Finding the biaxial strain in the (100) plane that gives GaCuO2 (Pna2_1) a chosen maximum zone-centre phonon frequency without LO shift

For GaCuO2 (Pna2_1), the maximum zone-centre phonon frequency without LO shift should reach 657 cm⁻¹, within 1 cm⁻¹. The task is to find the biaxial strain in the (100) plane at which this happens. Each run is a PET-OMat-S calculation in UPET. The set of possible settings is -1.5, -1, -0.5 and 0 %, and no others can be run.

At 0 %, the first run gives 654 cm⁻¹. The first result, taken at the outermost setting, was under the target. The search can only move one way from there, so -1 % followed, giving 660 cm⁻¹. The last two runs define a straight line. This line reaches the target at roughly -0.50 %. The run at the nearest setting, -0.5 %, gives 657 cm⁻¹. The target of 657 cm⁻¹ is met within the tolerance. The search took three runs.

The next table summarizes the runs. Each row is one run, in the order it was made.

```
strain (%)	max. phonon at Γ, no LO shift (cm⁻¹)
0	654
-1	660
-0.5	657
```